# Finding the share of Hf replaced by Si that gives HfO2 (rutile) a chosen volume per atom

We seek the share of Hf replaced by Si at which HfO2 (rutile) has a volume per atom of 10.31 Å³, to within 0.20 Å³. The answer comes from PBEsol calculations run in the unnamed plane-wave code. No settings other than 0, 25, 50, 75 and 100 % can be run.

The first setting tried is 25 %. It gives 11.26 Å³. The target lies below this value. A second run at 0 % is needed to see which way the value moves. It returns 12.48 Å³.

The last two runs define a straight line that meets the target at roughly 44 %. The setting 50 % lies closest to this. It gives 10.18 Å³. This lies within the tolerance of the target, and the search ends.